## The density of FeNi4 (C2/m) as a function of strain along [100] under uniaxial stress

To pin down the strain along [100] under uniaxial stress at which FeNi4 (C2/m) had a density of 8.77 g/cm³, within 0.01 g/cm³, a series of PBE runs was made in VASP 6.6.1. Only a fixed set of settings was available for the simulations: -0.8, 0, +0.8 and +1.6 %.

Starting at 0 %, the calculation returned 8.74 g/cm³. The value so far was too low. Since stretching a crystal usually lowers its density, the next run used -0.8 %, which gave 8.77 g/cm³. With that, the target of 8.77 g/cm³ was met, and the search stopped.